Using PBE in VASP 6.6.1, we search for the biaxial strain in the (001) plane that brings the mean nearest-neighbour distance of Al2Cu (C2/m) to 2.6310 Å, accepting any result within 0.0020 Å. The calculations can be done at -1, -0.5, 0, +0.5 and +1 % and at no other settings.

The search begins at 0 %, with a result of 2.6360 Å. Our current value was too high. Physics helps here: stretching a crystal usually moves its atoms apart. That fixes the side of the next setting, −1 %, and the run there gave 2.6107 Å. Between −1 % and 0 % the value passes the target, so we tried −0.5 % next. The result is 2.6238 Å. Settings −0.5 % and 0 % sit next to each other and their results enclose the target of 2.6310 Å. Neither is close enough to count. The nearer one is 0 %, which gave 2.6360 Å. Drawing a straight line between the two results, the target would be met at roughly −0.20 %.